Using PBEsol in GPAW, we calculate the effective electron mass of 11 crystals that contain zinc one after the other until one reaches 0.070 mₑ within 0.006 mₑ. All structures enter these calculations after a prior relaxation with r2SCAN.

The starting point is the band gap of each candidate, which earlier calculations supply as follows.

| candidate | structure | band gap (eV) |
|---|---|---|
| ZnCdSeS | Pm | 0.8 |
| Zn2BeSeS2 | P3m1 | 1.9 |
| Zn3CdHg2S6 | Cm | 0.6 |
| Zn2Cd2TeSe2S | P2 | 0.5 |
| MgZnHgTe3 | Cm | 0.7 |
| Mg3ZnBe2Cd2S8 | P2 | 2.5 |
| ZnAlSbTe | R3m | 1.1 |
| Zn2AlCuTe4 | I-42m | 1.0 |
| Mg5Zn3Se4S4 | Cm | 1.8 |
| Mg3ZnSi2Sn2O12 | P1 | 2.2 |
| Zn4TeSeS2 | Pm | 0.6 |

Earlier calculations on crystals that contain zinc reveal a trend: the crystals with a larger band gap mostly show a larger effective electron mass as well. The search follows this trend. We take Zn2BeSeS2 first and obtain an effective electron mass of 0.179 mₑ. Since the result exceeds the target, the next candidate has a smaller band gap. We take Zn2AlCuTe4 (1.0 eV) and find 0.090 mₑ. A linear estimate from the last two results places the target near a band gap of 0.8 eV. We take ZnCdSeS, the closest of those left at 0.8 eV, and obtain 0.097 mₑ. Against the rule of thumb, the result for ZnCdSeS moves away from the target. The band gap is thus only part of the picture, and we go on. We are above the target and move to Zn3CdHg2S6, whose band gap of 0.6 eV is smaller. This gives 0.085 mₑ. This result is too high, so we turn to a crystal with a smaller band gap: Zn2Cd2TeSe2S, whose band gap is 0.5 eV. It gives 0.073 mₑ. This is the crystal the search looks for, and the search ends after five runs.